At which biaxial strain in the (001) plane does the volume per atom of MnAl2FeSn2 (P-4m2) reach 16.04 Å³, within 0.04 Å³? PBEsol calculations in GPAW answer this. The entries for this crystal cover -3.6, -2.4, -1.2 and 0 % and no other settings.

A first calculation at 0 % yields 16.59 Å³. The value so far is too high. Since stretching a crystal usually gives it more volume, the next run uses -1.2 %, which gives 16.32 Å³. A straight line through the last two runs reaches the target at about -2.4 %. The nearest available setting, -2.4 %, gives 16.03 Å³. With this run the target of 16.04 Å³ is reached within the tolerance, after three runs in all.